We look for the biaxial strain in the (001) plane at which InP (zinc blende) has a volume per atom of 25.08 Å³. A deviation of up to 0.02 Å³ is accepted. Each run is a PBEsol calculation with Quantum ESPRESSO 7.5. The list of possible settings is fixed: -1.5, -1, -0.5 and 0 %. Runs at other settings are not possible.

We start at -1 %. The result is 25.20 Å³. The last result is too high. The relevant physics is that stretching a crystal usually gives it more volume. -1.5 % lies on the side this suggests. Its result is 25.08 Å³. The result falls within the tolerance. The search is done, with two runs in total.